## Tuning the change in volume per atom of ZnSb (Pbca) by pressure

The question is at which pressure the change in volume per atom of ZnSb (Pbca) reaches -5.626 %, within 0.400 %. I answer it with PBEsol calculations in VASP 6.6.1. I can run the calculation at 2, 4, 6 and 8 GPa and at no other setting.

My first setting was 6 GPa, which gives -8.353 %. This is below the target, but one run alone does not show the trend. The second run, at 8 GPa, gives -10.484 %. A linear estimate from the last two points puts the target near 3.4 GPa. I ran the closest setting, 4 GPa, and got -5.897 %. This value is acceptable, and I stopped the search.